Which of 10 crystals of space group Pmm2 has a maximum zone-centre phonon frequency without LO shift of 117 cm⁻¹, within 20 cm⁻¹? I calculated the maximum zone-centre phonon frequency without LO shift with PET-OMat-S in UPET 0.3.1, one candidate at a time.

I started from earlier calculations, which provide the mean nearest-neighbour distance of every candidate, as listed below.

```
candidate    mean nearest-neighbour distance (Å)
Ni3Cu3Sn2                                 2.5934
Au5PdSn2                                  2.8843
ZrNbSiGe                                  2.6755
ZrTi3Si2Ge2                               2.6493
Hf2TaGeO8                                 2.0092
Cu3Ag3Bi2                                 2.7389
HfSi5Ge2C4                                2.0533
Ta2NbRuN4                                 2.1550
AlGaInP3                                  2.4243
Ga5InP6                                   2.3972
```

To pick the next candidate, I leaned on a pattern seen in earlier results for crystals of space group Pmm2: where the mean nearest-neighbour distance is larger, the maximum zone-centre phonon frequency without LO shift is mostly lower.

I started with HfSi5Ge2C4, which gives 720 cm⁻¹. That is too high, so next comes a crystal with a larger mean nearest-neighbour distance: Au5PdSn2, with 2.8843 Å. It gives 126 cm⁻¹. That value is what I was looking for, so the search ends with this crystal.